At what shear strain between [001] and [100] does the mean nearest-neighbour distance of ZnF2 (rutile) reach 2.0656 Å, to within 0.0004 Å? We answer this with calculations using PBE in the unnamed plane-wave code. Calculations are possible at 0, +0.75, +1.5 and +2.25 %, but not at any setting in between.

We start at 0 %, which gives 2.0669 Å.

At the extreme setting the value is too high. With no setting further out to try, the search has to continue on the opposite side, and +0.75 % is the next candidate. Its result is 2.0657 Å.

This is within the tolerance, so the search stops here.